This experiment determines, with TPSS in Quantum ESPRESSO, the biaxial strain in the (001) plane at which ZrHfO4 (P-4m2) has a minimum direct gap within 0.02 eV of 4.26 eV. Before these calculations, all structures were relaxed with LDA. The protocol allows calculations at -1.5, -0.75, 0, +0.75 and +1.5 % and at no intermediate or further settings.

Run 1, at 0 %, gives 4.63 eV.

The value exceeds the target, and one run does not show which way to go, so −0.75 % is tried next. It gives 4.67 eV.

Wrong direction. A run on the opposite side, at +0.75 %, returns 4.45 eV.

On a linear estimate the target lies at about +2.05 %. Of the settings available, +1.5 % is nearest. It gives 4.27 eV.

This meets the target of 4.26 eV within the tolerance, and the search stops here.